I want to find which of 12 crystals that contain cadmium has an effective electron mass of 0.43 mₑ, within 0.03 mₑ. I calculate the effective electron mass for one candidate at a time with GLLB-SC in GPAW 26.7.0. All geometries come from an earlier relaxation with PBEsol. Here is the minimum direct gap of each candidate, as known from earlier work:

```
candidate	minimum direct gap (eV)
CdSiAs2 (I-42d)	1.3
Mg3CdF8 (C2/m)	9.4
SrCdF4 (P4/nmm)	7.4
CdHgSnTe4 (I-4)	0.5
Be5CdSe6 (P3m1)	2.6
CdHgSnSe2S2 (C2)	1.8
Zn2Cd4SeS5 (P3m1)	1.8
MgCdSe2 (P3m1)	2.7
Zn3CdSeS3 (Pm)	2.9
Cd3TeSeS (Cm)	1.3
MgZn2CdSe4 (Cm)	2.4
Mg3CdO4 (Cm)	3.6
```

Among crystals that contain cadmium, a larger minimum direct gap has mostly gone with a larger effective electron mass in earlier results, so I let that guide the choice. I started with Mg3CdF8 and got 0.74 mₑ. That is too high, so next is a crystal with a smaller minimum direct gap: SrCdF4, at 7.4 eV. It gives 0.75 mₑ. The result for SrCdF4 moved away from the target, against the rule of thumb, so the minimum direct gap is not all that counts. To bring the value down I chose Mg3CdO4, whose minimum direct gap of 3.6 eV is smaller. Its result is 0.41 mₑ. That matches 0.43 mₑ within tolerance, so I have my crystal.